# Finding the pressure that gives LiZnPS4 (I-4) the wanted density

At which pressure does the density of LiZnPS4 (I-4) reach 2.516 g/cm³, within 0.008 g/cm³? We answer this with calculations using PET-OMat-S in UPET. For this question, the runs are limited to 0, 0.5, 1 and 2 GPa. Other settings cannot be computed here.

We start at 0 GPa and get 2.499 g/cm³.

Our result is too low, so we need to move the setting. We know that pressure raises the density. That points us to 1 GPa, which gives 2.579 g/cm³.

Between 0 GPa and 1 GPa the value passes the target, so we run at 0.5 GPa next and get 2.540 g/cm³.

No setting hits the target of 2.516 g/cm³. It falls between the results for 0 GPa and 0.5 GPa, which sit next to each other, yet both miss by more than the tolerance. The nearest result comes from 0 GPa: 2.499 g/cm³. Drawing a straight line between the two gives an estimate of about 0.21 GPa.